# Tuning the mean nearest-neighbour distance of GaAlAs2 (P-4m2) by varying the biaxial strain in the (110) plane

The task is to find the biaxial strain in the (110) plane that gives GaAlAs2 (P-4m2) a mean nearest-neighbour distance of 2.4455 Å within 0.0020 Å. Each run is a PET-MAD-S 1.6 calculation in UPET 0.3.1. Only -1.2, 0, +1.2 and +2.4 % are available as settings for the runs.

A first calculation at 0 % returns 2.4567 Å. So far the value is too high. The next setting follows from the fact that stretching a crystal usually moves its atoms apart, which points to -1.2 %. Its result is 2.4463 Å. That is within the tolerance, so the search stops here.